### Crystals of three elements screened for a target elastic constant C44

The question addressed here is which of 11 crystals of three elements reaches an elastic constant C44 of 67.12 GPa, with a tolerance of 3.00 GPa. It is answered by calculating the elastic constant C44 with PET-MAD-S 1.6 in UPET, candidate by candidate.

Earlier calculations provide the mean nearest-neighbour distance for every candidate, as given in the following table.

\begin{tabular}{lr}
\hline
candidate & mean nearest-neighbour distance (Å) \\
\hline
MgHf3N4 (Pm-3m) & 2.2433 \\
Al3AsN2 (P3m1) & 1.9828 \\
Al2GaP3 (I-4m2) & 2.3666 \\
Mg5Cd3S8 (P3m1) & 2.4711 \\
Y3AlP4 (Pm-3m) & 2.7987 \\
Ba3SeS2 (P-3m1) & 3.2347 \\
InCuTe2 (P3m1) & 2.6487 \\
GePb2C (P3m1) & 2.4317 \\
AgPN2 (I-42d) & 1.8341 \\
HfSiC2 (P-4m2) & 1.9841 \\
Ba2ZrO4 (I4/mmm) & 2.2536 \\
\hline
\end{tabular}

Earlier results for crystals of three elements show that those with a larger mean nearest-neighbour distance mostly have a lower elastic constant C44. This trend guides the choice of the next candidate.

Y3AlP4 is taken as the starting candidate, and its elastic constant C44 is found to be 34.75 GPa.

This lies below the target. With its smaller mean nearest-neighbour distance of 2.4711 Å, Mg5Cd3S8 is calculated next and gives 16.03 GPa.

For Mg5Cd3S8 the value moved in the wrong direction. This indicates that the mean nearest-neighbour distance does not fully determine the result, and the search goes on. With the value too low, Al3AsN2 is chosen next for its smaller mean nearest-neighbour distance of 1.9828 Å. The calculation returns 67.61 GPa.

The deviation from the target is within the tolerance, which identifies this crystal as the one sought.